For 11 single layers, the in-plane Young's modulus is computed one by one with r2SCAN+rVV10 using the unnamed code, until a value of 134.5 N/m within 3.0 N/m is found.

For each candidate, the mean nearest-neighbour distance from earlier calculations is given in the table below.

```
candidate    mean nearest-neighbour distance (Å)
Pb2SeS                                    2.7229
Ti4BrN4Cl3                                2.1569
Mo2Te2SeS                                 2.5353
Hf4BrN4Cl3                                2.2889
VCrCl2O2                                  2.0932
GeSb2Te2Se2                               2.8504
GeBi2Te2Se2                               2.9023
MgTiO3                                    1.9082
MoS2                                      2.4030
GeSb2Te3Se                                2.9070
TiGeO3                                    1.9128
```

In earlier results for single layers, the mean nearest-neighbour distance and the in-plane Young's modulus mostly change in opposite directions: a larger mean nearest-neighbour distance is accompanied by a lower in-plane Young's modulus. The choice of candidates follows this trend.

For Hf4BrN4Cl3, the first candidate, an in-plane Young's modulus of 156.6 N/m is calculated. The value exceeds the target. Next, Mo2Te2SeS is chosen for its larger mean nearest-neighbour distance (2.5353 Å), and 103.5 N/m is obtained. By a straight line through the last two points, the target lies near a mean nearest-neighbour distance of 2.3915 Å. MoS2, with 2.4030 Å, comes closest and gives 134.8 N/m. The search is ended here, since this crystal is the one sought. It was found after three runs.